## A wanted density and where to find it among crystals of space group P3m1 that contain nitrogen

Our task is to find, among 13 crystals of space group P3m1 that contain nitrogen, a crystal with a density of 6.265 g/cm³, within 0.200 g/cm³. Each candidate is calculated in turn with r2SCAN+rVV10, using the unnamed plane-wave code.

For each candidate the mean atomic mass is already known, as the following table shows.

```
candidate	mean atomic mass (u)
HfNbMo2N4	64.9
GaIn3N4	58.8
AlB5P2N4	16.6
SiPbN2	65.8
Sc4InBN6	32.5
GaInN2	53.1
Ga3AlN4	36.5
GaB5PN5	18.7
ZrZnN2	46.2
AlB5Sb2N4	31.7
AlB5As2N4	23.9
ScAlBN3	20.8
AlGaSbN	58.1
```

Earlier results for crystals of space group P3m1 that contain nitrogen show that those with a higher mean atomic mass mostly have a higher density, and this guides our choice among the candidates. We start with AlB5As2N4, whose density comes out as 3.622 g/cm³. As the last result is too low, we pick ZrZnN2, whose mean atomic mass of 46.2 u is higher, and find 6.286 g/cm³. That falls within the tolerance, so the search ends here with this crystal after two runs.